Which of 14 crystals that contain aluminium has an elastic constant C33 of 516.99 GPa, within 10.00 GPa? I calculate the elastic constant C33 with PET-MAD-S 1.6 in UPET, one candidate at a time. The volume per atom of each candidate is known from earlier calculations and is listed below.

| candidate | volume per atom (Å³) |
|---|---|
| TiAl6W (P4/mmm) | 15.11 |
| Al3Cu4Ag3 (P3m1) | 14.48 |
| LaAlGaSb3 (P3m1) | 34.53 |
| Al5Sb3As2 (I-4m2) | 26.76 |
| TiTaAl2 (P4/mmm) | 16.32 |
| Al3Ga4InSb8 (R3m) | 29.88 |
| Al4AsP3 (R3m) | 21.10 |
| Al3InSb4 (P-4m2) | 30.82 |
| TiAlWC (P-3m1) | 13.58 |
| Al3GaSb4 (P-4m2) | 29.40 |
| Al3Ga3AsP5 (P3m1) | 20.81 |
| ScAlN2 (R-3m) | 9.75 |
| Sc2AlN3 (P4/mmm) | 10.40 |
| Li2AlCuAs2 (R3m) | 17.62 |

Among crystals that contain aluminium, those with a larger volume per atom have mostly shown a lower elastic constant C33 in earlier results. I relied on this when selecting candidates.

My first calculation is for Al3Cu4Ag3 and gives 181.19 GPa.

The result is too low. I move to a smaller volume per atom and try Sc2AlN3 (10.40 Å³), which gives 405.50 GPa.

Too low, so next comes ScAlN2 with a smaller volume per atom of 9.75 Å³, giving 515.90 GPa.

It matches the target of 516.99 GPa, so the search ends with this crystal.